Among 12 films with (100) faces, we look for one that reaches an ionisation energy of 5.2 eV, within 0.1 eV, calculating each candidate with PBE in VASP.

The following table collects the mean nearest-neighbour distance of the candidates, as earlier calculations give it.

```
candidate,crystal structure,film,mean nearest-neighbour distance (Å)
Mg3ZnO4(100),I4/mmm,6.4 Å,2.1140
KMgAs(100),P4/nmm,9.2 Å,2.8824
Zn5TeSeS3(100),Imm2,8.0 Å,2.3592
MgTiO3(100),C2/m,19.0 Å,1.8708
Al2GaP3(100),I-4m2,5.8 Å,2.3561
Na2HgO2(100),I4/mmm,3.5 Å,2.0688
Li2SO4(100),P2_1/c,8.1 Å,1.6136
Al2InP3(100),Imm2,8.0 Å,2.3846
In3Sb2As(100),I-4m2,4.6 Å,2.7381
GaIn2N3(100),I-4m2,3.4 Å,1.9663
CoSbO4(100),I-4m2,3.9 Å,1.9052
LuTiClO3(100),C2/m,14.3 Å,2.0432
```

The choice follows a trend from earlier results for films with (100) faces: those with a larger mean nearest-neighbour distance mostly have a lower ionisation energy.

A first calculation for MgTiO3(100) yields 7.6 eV.

Since the value is too high, we choose Zn5TeSeS3(100), with a larger mean nearest-neighbour distance of 2.3592 Å. The calculation gives 5.2 eV.

So the search ends here, with the crystal it looks for.